Our goal is a shear modulus of 85 GPa, within 5 GPa, among 16 crystals of space group P3m1. We run MACE-MPA-0 in MACE on one candidate at a time. Here are the volumes per atom of the candidates, all from earlier calculations.

| candidate | volume per atom (Å³) |
|---|---|
| LiInS2 | 23.708 |
| GaInBiP | 30.134 |
| Hf5NbC3N3 | 11.829 |
| Al3As2P | 22.423 |
| Zn4Hg4TeSe3S4 | 26.073 |
| Ge11Sn | 24.292 |
| Mg3HgSeS3 | 25.222 |
| MgCdO2 | 14.510 |
| In3As2P | 28.633 |
| Pd5Pt3Si4 | 15.380 |
| Zn7HgS8 | 21.047 |
| WMoSi2C4 | 11.561 |
| MnSnPN | 16.782 |
| HfTi3Nb2N6 | 10.384 |
| CoNi2Pt3Si3 | 14.747 |
| Ti2WMoC2 | 12.366 |

For crystals of space group P3m1, earlier results suggest that the volume per atom and the shear modulus move in opposite directions: a larger volume per atom mostly means a lower shear modulus. The choice of candidate follows this rule.

For HfTi3Nb2N6, the first crystal we try, the result is 131 GPa.

We are above the target. The next crystal, MnSnPN, has a larger volume per atom (16.782 Å³) and gives 18 GPa.

The last two results give a linear estimate of about 12.988 Å³ for the volume per atom. Of the crystals still left, Ti2WMoC2 is closest at 12.366 Å³. Its result is 85 GPa.

This is the one we were looking for, found after three runs.